For Ba3TiSn2O9 (P4/mmm), the biaxial strain in the (100) plane is sought at which the volume per atom comes to 13.629 Å³, with a tolerance of 0.030 Å³. Each run uses rigid-ion Morse as implemented in LAMMPS 22 Jul 2025. The available runs are restricted to the settings -1.6, -0.8, 0, +0.8 and +1.6 %.

At +0.8 %, the first run yields 13.772 Å³. It is known that stretching a crystal usually gives it more volume. With the present value too high, the appropriate next setting is 0 %, and it gives 13.643 Å³. This lies within the tolerance, and the search is complete after two runs.